A hunt through crystals that contain hafnium for a given band gap

This search runs through 10 crystals that contain hafnium, one rSCAN calculation in VASP at a time, until a band gap of 0.8 eV, within 0.2 eV, turns up.

The following table collects the formation energy of each candidate, as known from earlier calculations.

```
candidate     structure  formation energy (eV/atom)
Hf3N4             Fd-3m                       -1.98
SrHfO3           I4/mcm                       -3.76
BaSrHf2O6         Fm-3m                       -3.74
HfNbN2            P-6m2                       -1.64
BaCaHf2O6          Amm2                       -3.69
HfPtSi     half-Heusler                       -1.11
HfTiPb2O6        P4/mmm                       -2.71
HfTiPb2O6           R3m                       -2.74
Hf3Si5C8            P-4                       -0.19
Sr2HfSnO6          I4/m                       -3.15
```

For crystals that contain hafnium, earlier results link the two properties in opposite directions: where the formation energy is higher, the band gap is mostly smaller. That pattern steers the search. The first candidate is HfTiPb2O6 (R3m), and its band gap comes out at 2.9 eV. Too high. We turn to HfPtSi, whose formation energy is higher at -1.11 eV/atom, and obtain 1.5 eV. A linear estimate places the target at a formation energy of about -0.30 eV/atom. The candidate nearest to that is Hf3Si5C8, at -0.19 eV/atom, and it gives 0.8 eV. That matches the target of 0.8 eV, and the search ends after three runs.